### Searching among crystals with the rock-salt structure for a particular density of states near the Fermi level

I had 14 crystals with the rock-salt structure and wanted one with a density of states near the Fermi level of 0.134 states/eV per atom, give or take 0.010 states/eV per atom. Using rSCAN in GPAW, I calculated the density of states near the Fermi level for one candidate after another. The geometries were relaxed beforehand, using PBEsol.

The table gives the mean atomic mass of each candidate, which I knew beforehand:

\begin{tabular}{lr}
\hline
candidate & mean atomic mass (u) \\
\hline
NiSe & 68.83 \\
InAs & 94.87 \\
ZrN & 52.62 \\
NbN & 53.46 \\
LaS & 85.48 \\
BP & 20.89 \\
InP & 72.90 \\
HgTe & 164.09 \\
LaTe & 133.25 \\
HfN & 96.25 \\
ScSe & 61.96 \\
TiC & 29.94 \\
LaSe & 108.94 \\
TiN & 30.94 \\
\hline
\end{tabular}

In earlier results for crystals with the rock-salt structure, a higher mean atomic mass is mostly paired with a higher density of states near the Fermi level. I used that pattern to decide which candidate to try. First up is LaSe, with a density of states near the Fermi level of 0.570 states/eV per atom. Since the value is too high, I chose TiC, with a mean atomic mass of 29.94 u, which is lower. The result is 0.129 states/eV per atom. That meets the target of 0.134 states/eV per atom, so this crystal is the one.